Goal: among 13 crystals that contain niobium, one with a formation energy of -0.429 eV/atom, within 0.050 eV/atom. Candidates run one by one with PET-OMat-S in UPET. From earlier calculations, the candidates have the following mean nearest-neighbour distances.

\begin{tabular}{lr}
\hline
candidate & mean nearest-neighbour distance (Å) \\
\hline
NbCo4Ni3Si4 (Pm) & 2.34 \\
TaNb2P3 (P-6m2) & 2.55 \\
HfNbSi2 (R-3m) & 2.61 \\
Nb4CN4 (I4/m) & 2.13 \\
NbAl10W (P312) & 2.77 \\
NbGaPt (half-Heusler) & 2.63 \\
Hf2NbCN2 (Imm2) & 2.24 \\
Nb3Sn (Pm-3n) & 2.74 \\
NbWMo2 (Imm2) & 2.76 \\
Nb4SbAsN2 (Pc) & 2.28 \\
ZrHf2Nb2N5 (R3m) & 2.23 \\
Nb2W3Mo2 (C2/m) & 2.77 \\
NbAl2Mo3N6 (P3m1) & 2.09 \\
\hline
\end{tabular}

In earlier results for crystals that contain niobium, the formation energy is mostly higher when the mean nearest-neighbour distance is larger. This is used to pick candidates.

The first candidate, Nb4SbAsN2, gives -0.516 eV/atom. That is too low, so the next candidate has a larger mean nearest-neighbour distance: TaNb2P3, with 2.55 Å. It gives -0.967 eV/atom. With TaNb2P3 the result moved away from the target. So mean nearest-neighbour distance is not all that counts, and the search continues. Since the result was below the target, I moved to a larger mean nearest-neighbour distance and took NbAl10W (2.77 Å). This gave -0.188 eV/atom. By a straight line through the last two points, the target lies near 2.70 Å in mean nearest-neighbour distance. Nb3Sn (2.74 Å) is nearest and gives -0.176 eV/atom. The result for Nb3Sn goes the wrong way. Mean nearest-neighbour distance does not decide everything. Search goes on. To bring the result down, HfNbSi2 was tried, having a smaller mean nearest-neighbour distance of 2.61 Å. It gives -0.403 eV/atom. This crystal lies within tolerance of the target, and the search is complete.